**Screening films with (001) faces that contain selenium for a target value of the electron affinity**

From 11 films with (001) faces that contain selenium, a crystal is to be identified whose electron affinity is 0.91 eV, within 0.07 eV. The electron affinity is obtained one candidate at a time from PBEsol calculations in Quantum ESPRESSO.

The values of mean nearest-neighbour distance from earlier calculations are collected in the following table.

```
candidate         crystal structure                     film  mean nearest-neighbour distance (Å)
Cs2Se(001)                     Pnma                    5.3 Å                                3.394
Co2GeSeS2(001)                 P2_1                   11.1 Å                                2.212
Os3Te2Se4(001)                    –   9 Å, Te at the surface                                2.422
Ti5Se2O8(001)                     –  12 Å, Se at the surface                                1.993
OsSe2(001)                        –   9 Å, Se at the surface                                2.392
Ti3Se2O4(001)                     –   7 Å, Se at the surface                                2.038
BiSeCl(001)                    Pnma                   15.0 Å                                2.810
PbSe(001)                 rock salt                    9.2 Å                                2.957
Ca3Mo3Se4O8(001)                  –   8 Å, Se at the surface                                1.994
Si5Se2O8(001)                     –   9 Å, Se at the surface                                1.681
ZrGeSeO3(001)                     –  10 Å, Se at the surface                                1.940
```

Among films with (001) faces that contain selenium, the electron affinity has in earlier results mostly fallen as the mean nearest-neighbour distance rises, and the search is guided accordingly.

1. Starting with Si5Se2O8(001), the calculated electron affinity is 4.10 eV.
2. Since the value is too high, a candidate with a larger mean nearest-neighbour distance is chosen, namely PbSe(001) (2.957 Å). The calculation gives 3.77 eV.
3. As the value exceeds the target, the next candidate should have a larger mean nearest-neighbour distance. This is Cs2Se(001), at 3.394 Å, which gives 0.95 eV.

This lies within the tolerance, and the crystal is accordingly the one sought.